At what share of Sn replaced by Ge does the volume per atom of MgSn3O4 (Amm2) come to 15.127 Å³, give or take 0.200 Å³? This search answers the question with rVV10 calculations run in VASP. Runs are available at 0, 33.3, 66.7 and 100 % and at no other settings.

The first run, at 33.3 %, gives 17.500 Å³. This is too high. With a single run we cannot tell which direction to move, so a second run is made at 0 %. It gives 18.444 Å³.

That moved away from the target. We therefore try 66.7 %, on the opposite side, and get 16.568 Å³. The last step did not go far enough, although its direction was right. A run further along, at 100 %, yields 15.180 Å³. The result is close enough to the target of 15.127 Å³, and no further runs are needed.

The following table gathers the runs described above, kept in the order in which they were done.

| share replaced (%) | volume per atom (Å³) |
|---|---|
| 33.3 | 17.500 |
| 0 | 18.444 |
| 66.7 | 16.568 |
| 100 | 15.180 |